TiMn2 (P6_3/mmc): adjusting biaxial strain in the (0001) plane to reach a set mean nearest-neighbour distance

This search aimed to find the biaxial strain in the (0001) plane that brings the mean nearest-neighbour distance of TiMn2 (P6_3/mmc) to 2.431 Å, within 0.002 Å. All runs used PET-OMat-S in UPET 0.3.1. The possible settings were -2.25, -1.5, -0.75 and 0 %, and runs were restricted to these.

At 0 %, the first calculation gave 2.471 Å. Because stretching a crystal usually moves its atoms apart and the last result was too high, the next setting followed directly: -1.5 %. Its run gave 2.444 Å. A straight line through the last two runs reached the target at about -2.22 %. The nearest available setting was -2.25 %, which gave 2.431 Å. It lay within the tolerance, and the search stopped there.

The runs described above are collected in the following table, in the order they were made.

| strain (%) | mean nearest-neighbour distance (Å) |
|---|---|
| 0 | 2.471 |
| -1.5 | 2.444 |
| -2.25 | 2.431 |